The density of MoSiGe (P3_212) should reach 7.86 g/cm³, within 0.02 g/cm³. The biaxial strain in the (11-20) plane needed for this is found from PET-MAD-S 1.6 calculations in UPET. Calculations are available only at the following settings: -1.5, -0.75, 0, +0.75 and +1.5 %.

The search begins at 0 %, with a result of 7.71 g/cm³. Because stretching a crystal usually lowers its density and the value so far is too low, -0.75 % is the setting to try next. It gives 7.80 g/cm³.

A straight line through the two latest runs gives about -1.25 %. Rounded to the nearest setting, -1.5 %, the run yields 7.89 g/cm³. The target of 7.86 g/cm³ falls between the results for -1.5 % and -0.75 %, which are neighbours among the available settings. Neither result is within the tolerance, so the search ends without a match. The nearest value, 7.89 g/cm³, comes from -1.5 %, and linear interpolation places the target at about -1.25 %.